We want the longitudinal speed of sound of YScAlN3 (P3m1) at 8.773 km/s, within 0.030 km/s. Calculations with PBEsol in Quantum ESPRESSO tell us which biaxial strain in the (0001) plane achieves this. We treat the settings as a discrete list: -3, -2, -1 and 0 %. A run at any value outside this list is not possible.

We start with 0 % and obtain 8.562 km/s.
Our first choice is the setting at one end of the range, and the result is too low. Only one side is left to search. We continue with −1 %, which gives 8.773 km/s.
This is within the tolerance, so the search stops here.